## Locating a target band gap for SiGe (P-6m2) by scanning the thickness of a hydrogen-capped film with (11-20) faces

The target is a band gap of 1.31 eV (within 0.04 eV) for SiGe (P-6m2). Calculations with PBE in CP2K 2026.2 locate the required thickness of a hydrogen-capped film with (11-20) faces. Prior to these calculations, the geometries were relaxed using r2SCAN. Within this study, simulations are restricted to 5.9, 7.8, 9.8 and 11.7 Å.

Starting from 5.9 Å, the result is 1.98 eV. Starting from the outermost setting produced a result that was too high. This leaves one side of the range, and 7.8 Å is tried next, giving 1.54 eV. Still short of the target after a step in the right direction, the search continues at 9.8 Å, yielding 1.30 eV. This lies within the tolerance of the target, so the search ends after three runs.

The complete sequence of calculations is summarized in the following table, in order of execution.

<table>
<tr><th>thickness (Å)</th><th>band gap (eV)</th></tr>
<tr><td>5.9</td><td>1.98</td></tr>
<tr><td>7.8</td><td>1.54</td></tr>
<tr><td>9.8</td><td>1.30</td></tr>
</table>